Finding the pressure that gives AlIn2N3 (P-3m1) a target maximum zone-centre phonon frequency without LO shift

Which pressure brings the maximum zone-centre phonon frequency without LO shift of AlIn2N3 (P-3m1) to 617.90 cm⁻¹, within 2.00 cm⁻¹? The answer is sought with PBE in Quantum ESPRESSO 7.5. Calculations are available only at the following settings: 0, 2, 4 and 8 GPa.

Starting at 0 GPa, the run gives 584.82 cm⁻¹. The opening run took the outermost setting and fell short of the target. This leaves a single direction open. Moving to 2 GPa gives 593.62 cm⁻¹.

The linear estimate from the last two runs is about 7.5 GPa. We take 8 GPa, the nearest setting available, and obtain 618.32 cm⁻¹. The target is reached at 8 GPa, with 618.32 cm⁻¹, after three runs.